## Search over pressure for a target volume per atom of Zr3Al (Cu3Au type)

Calculations with PET-MAD-S 1.6 in UPET were used to find the pressure giving Zr3Al (Cu3Au type) a volume per atom of 20.047 Å³, within 0.080 Å³. Only the settings 0, 2, 4, 6 and 8 GPa were available for the runs.

The first run, at 0 GPa, gave 21.221 Å³.

The value so far was too high. Since pressure lowers the volume per atom, the next run used 4 GPa, which gave 20.281 Å³.

The last step had gone the right way but not far enough, so the next run was made further on, at 8 GPa. It gave 19.487 Å³.

From the last two runs, a linear estimate pointed to about 5.2 GPa. At 6 GPa, the nearest setting available, the result was 19.868 Å³.

Between the neighbouring settings 4 GPa and 6 GPa the result passed through 20.047 Å³, but no available setting came within the tolerance. The closest result, 19.868 Å³, came from 6 GPa. A linear estimate put the crossing at about 5.1 GPa.